## Volume per atom of Sr2HfTiO6 (P4/mmm) versus strain along [100] under uniaxial stress: search for a target value

Target: a volume per atom of 12.79 Å³ for Sr2HfTiO6 (P4/mmm), within 0.02 Å³. The strain along [100] under uniaxial stress is varied, and each run is calculated with PBEsol in VASP. Calculations are available only at -3, -1.5, 0, +1.5 and +3 %.

The first run, at -3 %, gives 12.60 Å³. The current value is too low, and stretching a crystal usually gives it more volume. The search therefore moves to 0 %, which yields 12.78 Å³. This lies within the tolerance, and the search is complete.